There are 10 films with (111) faces to choose from. We want one with a surface energy of 1.8 J/m², give or take 0.1 J/m². Each candidate is calculated in turn with SevenNet-0 in SevenNet.

Past calculations have worked out the mean nearest-neighbour distance for each of these crystals. The table below collects them.

```
candidate   crystal structure    film  mean nearest-neighbour distance (Å)
Cu2O(111)               Pn-3m  10.0 Å                               1.8485
Fe3Si(111)         Cu3Au type   6.2 Å                               2.4906
Mg3Pd(111)         Cu3Au type   7.2 Å                               2.8645
BaF2(111)            fluorite   7.2 Å                               2.6632
LaIn3(111)         Cu3Au type   5.5 Å                               3.2289
FeNi3(111)         Cu3Au type   4.0 Å                               2.4106
FePd3(111)         Cu3Au type   8.8 Å                               2.5413
NiMo3(111)         Cu3Au type   6.6 Å                               2.6449
Mg2Sn(111)       antifluorite  11.8 Å                               2.9035
TaCo3(111)         Cu3Au type   6.2 Å                               2.5225
```

Earlier results for films with (111) faces show a pattern. Those with a larger mean nearest-neighbour distance mostly have a lower surface energy. This guides the choice of the next candidate. The first candidate is FePd3(111). Its surface energy comes out at 1.2 J/m². Too low. FeNi3(111) has a smaller mean nearest-neighbour distance, namely 2.4106 Å, so it comes next. It gives 1.8 J/m². That is close enough to 1.8 J/m². The search among the crystals ends here.